### Tuning the mean nearest-neighbour distance of Hf3Nb3Al2C4 (P3m1) by pressure

Using VASP with r2SCAN, we searched for the pressure that brought the mean nearest-neighbour distance of Hf3Nb3Al2C4 (P3m1) to 2.3185 Å, within a tolerance of 0.0010 Å. Only the settings 0, 2, 4, 6 and 8 GPa were available for the calculations.

A first calculation was performed at 2 GPa and yielded 2.3251 Å. The result was too high, so the next setting was taken on the side indicated by the relation that pressure usually brings the atoms closer together. 4 GPa was then calculated, giving 2.3184 Å.

The target of 2.3185 Å was thus met within the tolerance, and no further runs were made. Interpolation between the runs indicated that exactly 2.3185 Å would be reached at about 3.97 GPa.